## Searching crystals of space group R3m for a target density

The task: find one of 12 crystals of space group R3m whose density is 2.728 g/cm³, within 0.100 g/cm³. We calculate candidates one by one with r2SCAN in VASP 6.6.1. The mean atomic mass needs no new calculation. The table shows it for each candidate.

| candidate | mean atomic mass (u) |
|---|---|
| LuScO3 | 53.6 |
| Zn4CdO5 | 45.4 |
| Si3C | 24.1 |
| NbVCN | 42.5 |
| Hg2TeS | 140.2 |
| HfGe2Sn | 110.6 |
| AlBSb2 | 70.3 |
| GaBSbP | 58.3 |
| InAuTe2 | 141.7 |
| Al2Ga3N5 | 33.3 |
| CdHg3Se4 | 128.8 |
| VWCN | 65.2 |

Earlier data on crystals of space group R3m show a trend. Those with a higher mean atomic mass mostly also have a higher density. We let this trend guide the search.

Candidate one is Al2Ga3N5. The calculation gives 5.018 g/cm³.

Above the target. Next comes Si3C, with a lower mean atomic mass of 24.1 u. It gives 2.728 g/cm³.

This crystal fits the target of 2.728 g/cm³. We end the search here.